Our target is a Fermi velocity of 12.47 ×10⁵ m/s for Sn (I4_1/amd), with a tolerance of 0.02 ×10⁵ m/s. The setting we vary is the biaxial strain in the (100) plane, and each run uses OFR2 in VASP. The workflow can run calculations only at -0.8, 0, +0.8 and +1.6 %.

At 0 %, the first calculation gives 12.71 ×10⁵ m/s.

The result lies above the target. A second run at -0.8 % is needed to find the direction, and it gives 12.82 ×10⁵ m/s.

From a straight line through the last two points, the target should lie near +1.75 %. The nearest setting we can use is +1.6 %, and it gives 12.46 ×10⁵ m/s.

That is close enough to 12.47 ×10⁵ m/s to fall within the tolerance, and the search stops after three runs.